Looking for a crystal with a chosen ionisation energy among films that contain zinc

My aim was to find a crystal among 14 films that contain zinc with an ionisation energy of 5.00 eV, allowing a deviation of 0.07 eV. Each candidate was calculated separately with PBEsol in the unnamed code. The following table shows the band gap of the candidates, as known from earlier calculations.

<table>
<tr><th>candidate</th><th>crystal structure</th><th>film</th><th>band gap (eV)</th></tr>
<tr><td>ScZnInO4(11-20)</td><td>R3m</td><td>6.8 Å</td><td>1.86</td></tr>
<tr><td>Zn2Hg3Te4Se(11-20)</td><td>R3m</td><td>6.6 Å</td><td>1.10</td></tr>
<tr><td>ZnCdTe2(11-20)</td><td>P3m1</td><td>6.6 Å</td><td>1.92</td></tr>
<tr><td>Mg3Zn2CdO6(10-10)</td><td>P31m</td><td>14.9 Å</td><td>1.57</td></tr>
<tr><td>TiZnO3(10-11)</td><td>R-3</td><td>8.4 Å</td><td>2.75</td></tr>
<tr><td>Zn2BeSe2S(11-20)</td><td>P3m1</td><td>9.5 Å</td><td>2.24</td></tr>
<tr><td>Zn2SeS(010)</td><td>Cm</td><td>5.8 Å</td><td>2.10</td></tr>
<tr><td>Zn4CdTeSe4(010)</td><td>Imm2</td><td>8.2 Å</td><td>1.11</td></tr>
<tr><td>MgZn2Hg2Te5(100)</td><td>I-4m2</td><td>8.9 Å</td><td>1.03</td></tr>
<tr><td>ZnTe(11-20)</td><td>P6_422</td><td>11.4 Å</td><td>0.43</td></tr>
<tr><td>Mg2Zn3S5(11-20)</td><td>R3m</td><td>3.9 Å</td><td>3.09</td></tr>
<tr><td>MgZnO2(110)</td><td>P4/mmm</td><td>17.0 Å</td><td>1.35</td></tr>
<tr><td>MgZn2N2(11-20)</td><td>P-3m1</td><td>6.6 Å</td><td>0.69</td></tr>
<tr><td>Zn5Se2S3(11-20)</td><td>R3m</td><td>7.7 Å</td><td>2.38</td></tr>
</table>

Earlier results for films that contain zinc show that those with a larger band gap mostly have a higher ionisation energy. I used this to guide my choice.

The first candidate I calculated was Mg3Zn2CdO6(10-10), and its ionisation energy came out as 5.89 eV. To bring the result down, I went to MgZn2N2(11-20), which has a smaller band gap (0.69 eV). Its result was 4.47 eV. The straight line through the two most recent results meets the target at a band gap of about 1.02 eV. The nearest candidate still left was MgZn2Hg2Te5(100) (1.03 eV), which gave 5.05 eV. This crystal is the one I was looking for, so the search ended there.